## Search among crystals of two elements for a given volume per atom

To find which of 12 crystals of two elements has a volume per atom of 28.7 Å³ within 0.7 Å³, I calculated the candidates one by one using the unnamed plane-wave code at the PBE level.

The following table gives the known mean atomic mass for every candidate.

```
candidate   structure  mean atomic mass (u)
LaIn3      Cu3Au type                   121
FeNi             Cmmm                    57
Zr3C2        P6_3/mmc                    60
Nb2S5            Cmmm                    49
TiSi2            Fddd                    35
AlIr             P3m1                   110
TiFe2        P6_3/mmc                    53
Si3C2            Imm2                    22
Ca3Ag2         P4/mbm                    67
LaF3             Pnma                    49
Lu8Te           P-62m                   170
Si7Ge              Cm                    34
```

The choice was guided by earlier results for crystals of two elements, in which a higher mean atomic mass mostly came with a larger volume per atom.

I began with FeNi, which gave 11.3 Å³. The value was too low. Lu8Te has a higher mean atomic mass (170 u) and gave 28.7 Å³. With this result inside the tolerance, this crystal is the one sought, found after two runs.